Calculations with SCAN in VASP 6.6.1 serve to find the strain along [001] under uniaxial stress that brings the band gap of Si3GeO8 (Pmmm) to 4.705 eV, to within 0.008 eV. All structures were first relaxed with PBEsol and then used for these calculations. Calculations are available only at -1.5, -1, -0.5 and 0 %, so the answer must be chosen from these settings.

The first run, at -1.5 %, gives 4.811 eV.

The value from the first run, made at a limiting setting, exceeds the target. The search therefore continues on the only side left, where -1 % gives 4.758 eV.

A linear estimate from the last two results puts the target at about -0.50 %, so the run is made at -0.5 %, the closest setting available, and gives 4.705 eV.

The result is within the tolerance, which ends the search after three runs.